Finding the uniaxial strain along z that gives ZrSe2 (CdI2 type) a desired volume per atom

This section seeks the uniaxial strain along z at which ZrSe2 (CdI2 type) attains a volume per atom of 23.94 Å³, to within 0.05 Å³, using PBE+D3(BJ) as implemented in the unnamed code. Calculations are available only at -3, -2.5, -2, -1.5, -1, 0, +0.5, +1, +1.5, +2, +2.5 and +3 %, so the answer can be given only in terms of these settings.

The first run, at 0 %, gives 24.29 Å³. It is established that stretching a crystal usually gives it more volume. As the value found up to this point is too high, the search continued at -3 %, where the calculation gave 23.56 Å³. A straight line through the last two runs reaches the target at about -1.44 %. The nearest available setting is -1.5 %, which gives 23.93 Å³. This falls within the tolerance around the target of 23.94 Å³, so the search closes after three runs.

The complete sequence of runs set out above is given in the table below, from the first calculation to the last.

```
strain (%)  volume per atom (Å³)
0                          24.29
-3                         23.56
-1.5                       23.93
```